Problem: among 13 crystals that contain hafnium, find one with a volume per atom within 0.300 Å³ of 19.153 Å³. Method: PET-OMat-S, in UPET 0.3.1, calculating one candidate after another. To guide the search, we use the mean atomic mass of each candidate, which is already available:

| candidate | structure | mean atomic mass (u) |
|---|---|---|
| HfWSiC | R3m | 100.6 |
| HfRuN2 | P3m1 | 76.9 |
| HfV2CN2 | I4/mmm | 53.4 |
| HfTiSi2 | Pmn2_1 | 70.6 |
| HfSnPb2O6 | Pmm2 | 80.8 |
| HfZnCd | Imma | 118.8 |
| HfTe | NiAs type | 153.0 |
| HfWN2O2 | Pc | 70.4 |
| Zr2HfTiO8 | P-4m2 | 44.7 |
| HfSe | NiAs type | 128.7 |
| Hf2NbMoO8 | C222 | 56.2 |
| Hf3Co3SiGe2 | P-6 | 98.4 |
| ZrHf2GeO8 | Cmmm | 54.1 |

Earlier calculations on crystals that contain hafnium show that the volume per atom mostly increases with the mean atomic mass. This rule, which we apply only to crystals that contain hafnium, guides the choice.

1. Starting with Zr2HfTiO8, we find a volume per atom of 11.146 Å³.
2. Since the value is too low, we look for a higher mean atomic mass. HfZnCd, at 118.8 u, gives 18.948 Å³.

Since this crystal meets the target, the search is finished after two runs.